Finding the pressure for a target density of states near the Fermi level in NiAs (NiAs type)

This search concerns NiAs (NiAs type) and its density of states near the Fermi level. The target is 0.535 states/eV per atom, with a tolerance of 0.005 states/eV per atom. The setting to vary is the pressure, and the runs use WC in ABINIT 10.8.3. The crystal structures had been relaxed beforehand with a different method, PBEsol. The available settings are limited to 0, 5, 10 and 15 GPa.

The search starts at 15 GPa. The result is 0.469 states/eV per atom. The first run was made at a setting at one end of the range, and its value was too low, so only settings on one side remain. The next run therefore uses 10 GPa, which gives 0.500 states/eV per atom. The last two runs define a straight line. That line meets the target at about 4.4 GPa. The next run is at the nearest available setting, 5 GPa, and gives 0.534 states/eV per atom. This is within the tolerance of the target. The search stops here.